Here the goal is an entropy at 298 K of 25.8 J/(K·mol of atoms) for SrGaGeH (P3m1), to within 0.2 J/(K·mol of atoms), by adjusting the share of Ge replaced by Si. I did the calculations with PET-OMAD-S in UPET 0.3.1. Keep in mind that I can only compute at 0, 33.3, 66.7 and 100 %.

I started at 0 % and got 29.7 J/(K·mol of atoms). With the first run placed at one end of the range of settings and its result too high, all remaining candidates lie on a single side. Among them, 33.3 % comes next, and it gives 28.4 J/(K·mol of atoms).

A straight line through the last two runs reaches the target at about 100 %. The nearest setting I can use is 100 %, which gives 25.9 J/(K·mol of atoms). Since this is within the tolerance, I ended the search here.